Suppose we want the mean nearest-neighbour distance of TiMo3N4 (P-6m2) to be 2.154 Å, give or take 0.001 Å. What biaxial strain in the (0001) plane is needed? Calculations with PET-OMat-S, using UPET, will tell us. Only the following settings are available for the runs: -0.75, 0, +0.75 and +1.5 %.

A first run at 0 % returns 2.141 Å. At the moment the value is too low. It helps to recall that stretching a crystal usually moves its atoms apart. Following this, we choose +0.75 %, and the result is 2.147 Å. Fitting a straight line to the last two runs puts the target at about +1.63 %. Running at the nearest available setting, +1.5 %, we obtain 2.154 Å. The result is close enough to the target value of 2.154 Å, so no further runs are needed.